Which of the crystals of space group R3m meets a target mean nearest-neighbour distance

To find a mean nearest-neighbour distance of 2.3269 Å, within 0.0100 Å, among 14 crystals of space group R3m, we evaluate the candidates one at a time with GFN1-xTB in tblite.

We already know the mean atomic mass of every candidate and list it below.

\begin{tabular}{lr}
\hline
candidate & mean atomic mass (u) \\
\hline
In5SbAs2P2 & 90.8 \\
Ge4Sn5Pb & 109.1 \\
Al2Ga3As4N & 57.7 \\
B4P3N & 18.8 \\
Al8As4P3N & 38.9 \\
Si3Ge & 39.2 \\
Al3Ga2As2P3 & 46.3 \\
Si7Sn & 39.4 \\
Si3Sn7 & 91.5 \\
Al3Ga2AsP4 & 41.9 \\
In4AsP2N & 76.3 \\
Al2GaInBAs5 & 62.4 \\
Al2Ga3As2P3 & 50.6 \\
Ga3In4As7 & 85.2 \\
\hline
\end{tabular}

Earlier results for crystals of space group R3m show that those with a higher mean atomic mass mostly have a larger mean nearest-neighbour distance, and this guides the choice of the next candidate. The search starts with B4P3N, whose mean nearest-neighbour distance comes out at 1.8307 Å. That is too low, so the next candidate has a higher mean atomic mass: Ga3In4As7, at 85.2 u. It gives 2.5318 Å. A straight line through the last two results puts the target at a mean atomic mass of about 65.8 u. Of the candidates left, Al2GaInBAs5 comes nearest with 62.4 u, and it gives 2.3319 Å. This crystal is the one the search looks for, so the search ends.